Locating the share of Cu replaced by Al that yields a desired density for ScCu (CsCl type)

At which share of Cu replaced by Al does the density of ScCu (CsCl type) reach 4.05 g/cm³, within 0.10 g/cm³? We answer this with PBE calculations in GPAW. Runs can be carried out only at 0, 25, 50, 75 and 100 %, with no intermediate settings.

The first run, at 0 %, gives 5.20 g/cm³. The opening run at the edge of the range produced a value that is too high. With one side excluded, the search continues at 25 %, which yields 4.59 g/cm³. A straight line through the last two runs reaches the target at about 47 %. The nearest available setting, 50 %, gives 4.03 g/cm³. No further adjustment is required, as this result meets the tolerance.

All runs described above are listed below in the order performed.

| share replaced (%) | density (g/cm³) |
|---|---|
| 0 | 5.20 |
| 25 | 4.59 |
| 50 | 4.03 |